For Mg2Cd6Se5S3 (Cm), the biaxial strain in the (001) plane is to be found at which the density equals 4.646 g/cm³ within 0.008 g/cm³. To this end, a series of calculations is performed in VASP with r2SCAN. Runs were possible at -2, -1, 0, +1 and +2 % only, and the discussion below is confined to these settings.

At 0 %, the initial calculation yields a value of 4.687 g/cm³.

At +1 %, the calculation gives 4.649 g/cm³. This setting was selected because the preceding value was too high and because stretching a crystal usually lowers its density. This lies within the tolerance, and the search therefore ends after two runs.